Our task is to find a crystal. It should have a Young's modulus of 127 GPa, within 3 GPa. The candidates are 10 crystals that contain ruthenium, and we calculate them one by one with SevenNet-0 in SevenNet 0.13.0. For each candidate, the formation energy has been calculated before. These values are collected below.

```
candidate   structure  formation energy (eV/atom)
Sr3TiRu2O9       Cmmm                      -2.253
Hf3CoRu2B3       Amm2                      -0.724
CaRuO3           Cmcm                      -1.823
Nb2VRu3Si3       Amm2                      -0.639
Co2NiRu3        P-3m1                       0.167
YVRu2          P4/mmm                      -0.286
Zr2TaRuO8        Imm2                      -2.635
NiRuSiGe       P2_1/m                      -0.449
AgPt2Ru          P3m1                       0.204
NiPdRu2Si4         Pm                      -0.603
```

The formation energy is a good guide here. For crystals that contain ruthenium, earlier results show that a higher formation energy mostly means a lower Young's modulus. We choose candidates with this in mind.

The search starts at YVRu2. There the Young's modulus is 92 GPa. The result is below what we want. We turn to CaRuO3, which has a lower formation energy of -1.823 eV/atom. Its calculation gives 145 GPa. This result is too high. So we pick a crystal with a higher formation energy. We choose Hf3CoRu2B3, whose formation energy is -0.724 eV/atom. It gives 186 GPa. Here the rule of thumb fails. Hf3CoRu2B3 moved us away from the target. The formation energy does not explain everything. We continue. Since the value is too high, NiRuSiGe follows, with its higher formation energy of -0.449 eV/atom. The result is 127 GPa. This crystal fits. The search is over.